## Setting the lattice parameter c of V2Se5 (I4/mmm) by adjusting the pressure

I want the pressure at which V2Se5 (I4/mmm) has a lattice parameter c of 8.91 Å, to within 0.10 Å. To find it, I run PBE calculations in VASP. The settings available to me are 0, 2, 4 and 6 GPa, and nothing in between.

The first run, at 0 GPa, gives 11.60 Å. So far the value is too high. From physics, pressure usually shortens the lattice parameters. I therefore continue with 4 GPa, and the result is 10.59 Å. The direction was right, the step too small, so I try 6 GPa further on, which gives 8.97 Å. This satisfies the tolerance, so no further run is needed.